At which pressure does the lattice parameter a of FeNiPd2 (P2/m) come to 4.4556 Å, within 0.0040 Å? The search answers this with vdW-DF-C09 calculations in SIESTA 5.4.2. Calculations are available only at 0, 4, 8 and 12 GPa.

Run 1 is at 0 GPa and gives 4.5136 Å.

A result that is too high calls for a change of setting. The change is chosen because pressure usually shortens the lattice parameters. 8 GPa is taken next. It yields 4.4561 Å. The result matches the target of 4.4556 Å within the tolerance. No further run is needed.